Here we search for the strain along [11-20] under uniaxial stress that brings the mean nearest-neighbour distance of CaZn10Cd (P6/mmm) to 2.7048 Å, to within 0.0010 Å. Each trial is a calculation with PBE in VASP. Only 0, +1.2, +2.4 and +3.6 % are available as settings for the runs, and any answer must be chosen from among them.

The first run is made at 0 % and gives a value of 2.7134 Å. Since the first run sat at the edge of the available settings and its value was too high, all remaining candidates lie on one side. Of these, +1.2 % comes next, and it gives 2.7043 Å. That result is close enough to the target, 2.7048 Å, and the search ends after two runs. For a more precise answer, interpolation between the runs puts exactly 2.7048 Å at about +1.13 %.